At what biaxial strain in the (001) plane does the minimum direct gap of Sr2ZnN2 (I4/mmm) come to 2.00 eV? A result within 0.01 eV is accepted, and each run is made with TASK in GPAW 26.7.0. The crystal structures had been relaxed with PBEsol before these calculations were made. It is assumed that runs are possible at 0, +0.75, +1.5 and +2.25 % and at no other settings.

A first run is made at 0 %, and a value of 1.91 eV is obtained. A result that is too low was obtained at the extreme setting used first. Hence only the settings on the remaining side need be considered. With +1.5 %, the value 1.96 eV is found. A straight line through the last two runs reaches the target at about +2.70 %. The nearest available setting is +2.25 %, which gives 1.99 eV. Since this lies within the tolerance, no further run is needed.